Search over biaxial strain in the (001) plane for a given mean nearest-neighbour distance of InF3 (ReO3 type)

Using VASP 6.6.1 with r2SCAN, a series of runs is made to locate the biaxial strain in the (001) plane at which the mean nearest-neighbour distance of InF3 (ReO3 type) matches 2.0380 Å to within 0.0030 Å. Runs may be carried out at -3.6, -2.4, -1.2 and 0 %, and at no other settings.

Run one is made at -1.2 % and gives 2.0549 Å. The value so far is too high. Since stretching a crystal usually moves its atoms apart, the next setting lies on the side this indicates, and -2.4 % gives 2.0376 Å. This is within tolerance of the target, so the search ends here. An interpolation between runs places the exact value of 2.0380 Å at around -2.37 %.